## Search over thickness of a film with (110) faces for a wanted surface energy of MoSiGe (I4mm)

The question addressed is which thickness of a film with (110) faces gives MoSiGe (I4mm) a surface energy of 1.958 J/m² to within 0.005 J/m². The answer comes from a series of r2SCAN calculations in the unnamed code. The available settings are 4.6, 6.9, 9.2 and 11.5 Å, and runs at any other setting are not possible.

The first run, at 11.5 Å, gives 2.066 J/m². With the starting setting at the edge of what is available and its result above the target, the search can only proceed in one direction. It moves to 9.2 Å, where the calculation returns 2.047 J/m².

The direction of the last step was right but its size was too small, so 6.9 Å is tried next and gives 2.040 J/m². The value approached the target but did not reach it, so the next run is made further along, at 4.6 Å, giving 1.961 J/m². With this, the target of 1.958 J/m² is met within the tolerance, and no further runs are needed.

The table below lists every run described above, in the order in which it was made.

| thickness (Å) | surface energy (J/m²) |
|---|---|
| 11.5 | 2.066 |
| 9.2 | 2.047 |
| 6.9 | 2.040 |
| 4.6 | 1.961 |